### Searching crystals that contain platinum for a target maximum zone-centre phonon frequency without LO shift

The target is a maximum zone-centre phonon frequency without LO shift of 348.2 cm⁻¹, with a tolerance of 6.0 cm⁻¹. We compute candidates from 10 crystals that contain platinum one after the other, using r2SCAN in the unnamed plane-wave code.

The following table gives the mean nearest-neighbour distance of the candidates, as obtained in earlier calculations.

```
candidate     structure  mean nearest-neighbour distance (Å)
PtIrW2             Pmm2                                2.738
PtSnS4             Imma                                2.426
Pt2Si            I4/mmm                                2.472
Pt2Si3            P-3m1                                2.463
Au3Pt2             R-3m                                2.840
AlPt          CsCl type                                2.655
CuAgPt     half-Heusler                                2.526
PtMo             P4/mmm                                2.707
PtIr             P4/mmm                                2.747
FePt             P4/mmm                                2.684
```

Among crystals that contain platinum, a larger mean nearest-neighbour distance has mostly gone together with a lower maximum zone-centre phonon frequency without LO shift in earlier results, and the search makes use of this.

We start with PtIr. The calculation gives 188.9 cm⁻¹. The result lies below the target. We move to a smaller mean nearest-neighbour distance and choose PtSnS4 (2.426 Å), which yields 344.8 cm⁻¹. The result lies within the tolerance. We take this crystal as the answer and end the search.